### Tuning the mean nearest-neighbour distance of Mo3Se2S4 (single layer) by biaxial strain in its plane

To find the biaxial strain in its plane giving Mo3Se2S4 (single layer) a mean nearest-neighbour distance of 2.3946 Å (tolerance 0.0006 Å), a series of LDA calculations was run in GPAW. Only the settings -1, -0.5, 0, +0.5 and +1 % can be run.

Run 1 at +0.5 % gives 2.4036 Å.

So far the value is too high. It is known that stretching a crystal usually moves its atoms apart. The next setting is therefore 0 %, which gives 2.4005 Å.

The linear estimate is -0.95 %. The next run is therefore at -1 %, and it gives 2.3946 Å.

The result is within the tolerance, so no further runs are needed. Total: three runs.